Which of 10 crystals that contain indium has a longitudinal speed of sound of 2.791 km/s, within 0.200 km/s? To answer this, we calculate the longitudinal speed of sound of one candidate after another with vdW-DF-C09 in SIESTA 5.4.2.

Each candidate's mean atomic mass is known already, and the table below lists it.

| candidate | structure | mean atomic mass (u) |
|---|---|---|
| In4CuAg | I422 | 105 |
| In2Te5 | I4/m | 124 |
| In3AgSb2Te2 | P-4m2 | 119 |
| In2PN | P-4m2 | 69 |
| SrInSn | P6_3/mmc | 107 |
| ScAlIn2O6 | R3 | 40 |
| Ga2InSbAs2 | P3m1 | 88 |
| InBSbP | R3m | 70 |
| InAlN2 | P-4m2 | 42 |
| GaInTe5 | I-4 | 118 |

The choice is guided by a tendency seen in earlier results for crystals that contain indium: a higher mean atomic mass mostly goes with a lower longitudinal speed of sound.

The first candidate is In4CuAg. Its longitudinal speed of sound comes out as 3.506 km/s.

The result exceeds the target. We therefore turn to In3AgSb2Te2, whose mean atomic mass is higher at 119 u, and obtain 3.383 km/s.

As the result is too high, we proceed to In2Te5, whose mean atomic mass of 124 u is higher. The calculation gives 2.693 km/s.

The result matches the target of 2.791 km/s within the tolerance, so this is the crystal we were looking for.